For SrTiO3 (cubic perovskite) I look for the biaxial strain in the (001) plane that brings the band gap to 1.65 eV, give or take 0.01 eV, using LDA (VWN) in FLEUR MaX-R8.1. Structure relaxation was done earlier, with PBEsol. My calculations are restricted to 0, +1, +2 and +3 %, so the answer has to come from those runs.

Run 1, at 0 %, gives 1.79 eV.
My first run was at one end of the range of settings, and its value came out too high. That leaves only settings on one side, so I ran +2 % next. It gives 1.69 eV.
Taking the last two points as a straight line puts the target at roughly +2.8 %, so I go to +3 %, the nearest setting. It gives 1.65 eV.
That is inside the tolerance, and I need no further runs.